Which of 13 crystals of space group Fm-3m that contain iodine has a lattice parameter a of 12.35 Å, within 0.20 Å? The lattice parameter a is calculated for one candidate at a time, with PBE in VASP 6.6.1.

The mean atomic mass of each candidate is already known:

\begin{tabular}{lr}
\hline
candidate & mean atomic mass (u) \\
\hline
Li2ScInI6 & 93.51 \\
Cs2PtI6 & 135.81 \\
Rb2PtI6 & 125.27 \\
K2ReI6 & 113.98 \\
NaPb2S6I & 75.66 \\
Cs2TlBiI6 & 144.06 \\
KPb2IO6 & 67.64 \\
K3ErI6 & 104.60 \\
Cs2InAgI6 & 124.99 \\
Cs2NaBiI6 & 125.92 \\
NaPb2IO6 & 66.03 \\
Cs2ScCuI6 & 113.57 \\
Rb2TeI6 & 117.77 \\
\hline
\end{tabular}

A rule from earlier results applies to crystals of space group Fm-3m that contain iodine. Those with a higher mean atomic mass mostly have a larger lattice parameter a. So the mean atomic mass guides the choice. We start with Cs2TlBiI6. The result is 12.86 Å. Above target, so the search turns to a lower mean atomic mass. Cs2NaBiI6 has 125.92 u and gives 12.52 Å. That is close enough to 12.35 Å. The search ends after two runs.